At which thickness of a film with (100) faces does the work function of NbGa3 (I4/mmm) come to 4.193 eV, within 0.005 eV? I used PBE calculations in SIESTA to find out. For the structures I relied on a prior relaxation with PBEsol. Calculations are possible at 3.8, 5.7, 7.5 and 9.4 Å only, and at no other setting.

I started at 9.4 Å, which gives 4.221 eV.

The first run was at an extreme setting and gave a value that was too high. Only settings on one side of it remain, so I continued with 5.7 Å, which gives 4.191 eV. I accepted this value, since it lies within the tolerance, and made no further runs.